The question for Si7Ge9 (Pm) is at which biaxial strain in the (100) plane its in-plane stress reaches -2.0 GPa, within 0.4 GPa. I am answering it with Tersoff calculations in LAMMPS 22 Jul 2025. I have set up calculations at -2.4, -1.2, +1.2 and +2.4 % only. Settings between these values are not possible.

At +2.4 % I get 4.1 GPa.

The value so far was too high. Since more stretching needs more tensile stress, I moved to -1.2 %, on the side this points to, and obtained -2.3 GPa.

This is within the tolerance, so I stopped the search after two runs.

From interpolation between the runs, I put the exact point for -2.0 GPa at about -1.03 %.